# Effect of pressure on the lattice parameter a of SrAl2PbO6 (P4/mmm)

At which pressure does the lattice parameter a of SrAl2PbO6 (P4/mmm) reach 3.766 Å, within 0.002 Å? Calculations with PBEsol in VASP answer this question. Only the following settings are available for the runs: 0, 1.5, 3 and 6 GPa.

With the first setting, 1.5 GPa, the value is 3.770 Å. So far the value is too high. Since pressure usually shortens the lattice parameters, the next setting lies on the side that corrects this, and 6 GPa gives 3.739 Å.

The target lies between the results at 1.5 GPa and 6 GPa, so the next run is at 3 GPa, between them. It gives 3.759 Å. Here no available setting meets the tolerance. The target of 3.766 Å falls between the results for the adjacent settings 1.5 GPa and 3 GPa. The closest result is 3.770 Å, from 1.5 GPa. On a straight line between the two, the target would lie at about 2.0 GPa.

The table below gives every run in the order of execution.

```
pressure (GPa)  a (Å)
1.5             3.770
6               3.739
3               3.759
```